This section determines the shear strain between [11-20] and [1-100] at which YCuO2 (P6_3/mmc) attains a band gap of 2.597 eV, with a tolerance of 0.006 eV. All runs use WC in Quantum ESPRESSO. The structures used here come from an earlier relaxation with r2SCAN. Only the settings 0, +1.2, +2.4 and +3.6 % can be computed.

Starting at 0 %, we obtain 2.675 eV.

The opening run sat at one end of the range of settings. Its value is too high. This leaves only the settings on one side. The search continues with +1.2 %, which yields 2.645 eV.

A linear estimate from the last two runs puts the target near +3.1 %. We run at +3.6 %, the closest available setting, and obtain 2.584 eV.

Since the target falls between the values at +1.2 % and +3.6 %, we try +2.4 %. The result is 2.615 eV.

No available setting meets the target of 2.597 eV. The two neighbouring settings +2.4 % and +3.6 % give results on either side of it. Both miss the tolerance. The nearest result is that of +3.6 %, which gives 2.584 eV. Linear interpolation places the target at about +3.1 %.